This entry searches 13 crystals that contain aluminium for a formation energy of −0.55 eV/atom. A deviation of 0.10 eV/atom is accepted. Each candidate is calculated in turn with PBEsol in Quantum ESPRESSO. Each candidate has a volume per atom from earlier calculations. These values are collected in the table.

| candidate | volume per atom (Å³) |
|---|---|
| ScAl2GaN4 (Pm) | 11.59 |
| AlAg (P4/mmm) | 16.30 |
| Al3P2N (Imm2) | 16.44 |
| Sc3AlPb (Pm-3m) | 25.80 |
| AlGaIn2Sb2As2 (Cm) | 28.41 |
| LaTiAlPbO6 (F-43m) | 11.39 |
| La6AlPb (P4/mmm) | 30.03 |
| Al2In3As5 (Imm2) | 25.88 |
| ScAlO3 (cubic perovskite) | 9.43 |
| Al2GaInSb4 (Cm) | 30.18 |
| Sc4AlRu3 (Im-3m) | 16.49 |
| Al2GaAsN2 (I-4m2) | 14.13 |
| Al4GaSb5 (Imm2) | 28.98 |

The choice of candidate follows a rule for crystals that contain aluminium. In earlier results, a larger volume per atom mostly came with a higher formation energy. The calculation for AlGaIn2Sb2As2 comes first. Its formation energy is −0.15 eV/atom. This is above the target. The next candidate should have a smaller volume per atom. The choice is Sc3AlPb (25.80 Å³), which gives 0.06 eV/atom. The result for Sc3AlPb moved away from the target. This runs against the rule of thumb. So the volume per atom is not all that counts. The search goes on. To bring the value down, a crystal with a smaller volume per atom is chosen: Sc4AlRu3, at 16.49 Å³. It gives −0.50 eV/atom. The crystal matches the target within the tolerance. No further candidates are needed.